Among 12 crystals of space group C2, the aim was to find one whose volume per atom is 11.6 Å³, give or take 0.7 Å³. Each candidate was calculated in turn with SevenNet-l3i5, using SevenNet 0.13.0.

For guidance, the table below gives the known mean atomic mass of each candidate.

\begin{tabular}{lr}
\hline
candidate & mean atomic mass (u) \\
\hline
Ge2SnO6 & 40.00 \\
AlGaAg2As2I2 & 89.51 \\
Si5Ge6Pb & 65.28 \\
Al3SbAs2O12 & 30.25 \\
YInSi2O7 & 33.81 \\
YAlSi2O7 & 25.82 \\
Ga3In5P8 & 64.44 \\
Na6TaNbO16 & 27.82 \\
Nb4As3P & 78.42 \\
K4ZrHfF12 & 36.34 \\
AlInHgTe2Se2 & 107.93 \\
LuYSi2O7 & 39.28 \\
\hline
\end{tabular}

Past results for crystals of space group C2 show the mean atomic mass and volume per atom rising together for the most part, with a higher mean atomic mass generally meaning a larger volume per atom. That shaped the order of the search.

I started with AlGaAg2As2I2, which came out at 29.5 Å³. Since the result is above the target, I picked YAlSi2O7, whose mean atomic mass is lower, at 25.82 u. It came out at 11.3 Å³. So this is the crystal in question, and the search ended after two runs.